## Selecting from films with (001) faces that contain fluorine by ionisation energy

With PBEsol in VASP 6.6.1, the ionisation energy of 9 films with (001) faces that contain fluorine is calculated in turn to find one within 0.2 eV of 9.5 eV.

Earlier calculations supply the following values of mean nearest-neighbour distance:

```
candidate       crystal structure                     film  mean nearest-neighbour distance (Å)
Zn3Cd2F10(001)                  –   8 Å, Cd at the surface                                2.013
LiF(001)                rock salt                   16.0 Å                                1.994
Li3Ag2F5(001)                   –  10 Å, Ag at the surface                                2.081
RbLiF2(001)                  C2/c                    3.9 Å                                1.993
RbF(001)                rock salt                   16.8 Å                                2.780
Li2PtF6(001)             P4_2/mnm                    4.6 Å                                1.923
Zn3Hg2F10(001)                  –   8 Å, Hg at the surface                                1.991
NaPF6(001)                  Fm-3m                    7.8 Å                                1.703
KSbF6(001)                  Fm-3m                   13.6 Å                                1.992
```

The choice is guided by earlier results for films with (001) faces that contain fluorine: where the mean nearest-neighbour distance is larger, values of ionisation energy are mostly lower.

The search starts with Li2PtF6(001): 6.7 eV.

That is too low, so a crystal with a smaller mean nearest-neighbour distance comes next: NaPF6(001), with 1.703 Å. It gives 9.5 eV.

That meets the target of 9.5 eV, and the search stops after two runs.